This section seeks the share of C replaced by B at which C (sheet) attains a distance to the site's neighbours of 1.4946 Å, to within 0.0004 Å, using PBE as implemented in Quantum ESPRESSO 7.5. Calculations are available only at 0, 1.85, 3.12 and 5.56 %, so the answer can be given only in terms of these settings.

The search begins at 3.12 %, where the calculation yields 1.4938 Å. With the value too low and only one point available, it is unclear which way the setting should move, so a further run is made at 1.85 %, where the result is 1.4890 Å. The last step went the wrong way, so the next run is made on the other side, at 5.56 %, giving 1.4949 Å. Since this agrees with the target of 1.4946 Å within the tolerance, no further runs are needed. By interpolation between the runs, a value of exactly 1.4946 Å corresponds to a setting of about 4.89 %.